Which pressure gives the wanted band gap for Li3Sb (P6_3/mmc)

The task is to find the pressure at which the band gap of Li3Sb (P6_3/mmc) reaches 0.28 eV, within 0.01 eV. Calculations with PBE+D3 in SIESTA answer it. Only 0, 1.5, 3 and 4.5 GPa can be used. Other settings are not available for runs.

The first run is at 0 GPa. It gives 0.42 eV. No setting lies past the one used first. That first value was too high. The search can therefore move in one direction only. It moves to 1.5 GPa, which gives 0.35 eV. A linear estimate from the last two runs points to about 3.0 GPa. The closest setting that can be used is 3 GPa. The result there is 0.28 eV. The result meets the target of 0.28 eV within the tolerance. The search stops after three runs.